Lattice parameter a of Sc2GeO5 (C2/c) as a function of share of Sc replaced by Ga

The question is which share of Sc replaced by Ga brings the lattice parameter a of Sc2GeO5 (C2/c) to 10.766 Å, with a tolerance of 0.010 Å. It is answered with PBEsol calculations in the unnamed plane-wave code. Results can be obtained for 0, 33.3, 41.7 and 100 %, and for no setting in between or beyond.

The first run, at 100 %, gives 10.613 Å. Starting from an extreme setting gave a value that is too low. That leaves settings on one side only, and the next run, with 33.3 %, gives 10.795 Å. A linear estimate based on the last two runs gives roughly 43.9 %. The next run uses 41.7 %, nearest to that, and yields 10.760 Å. With this result the target of 10.766 Å is met within the tolerance, after three runs in total.